**Reaching a set volume per atom in CaH12Br2O6 (P321) by varying the strain along [0001] under uniaxial stress**

I looked for the strain along [0001] under uniaxial stress at which the volume per atom of CaH12Br2O6 (P321) hits 10.22 Å³ (tolerance 0.01 Å³), using vdW-DF-cx in SIESTA 5.4.2. Runs are only available at -1, -0.5, 0, +0.5 and +1 %.

At 0 % the result is 10.18 Å³.

So far the result is too low. Because stretching a crystal usually gives it more volume, the setting moves to +0.5 %, which gives 10.22 Å³.

Close enough to 10.22 Å³, so that ends the search after two runs.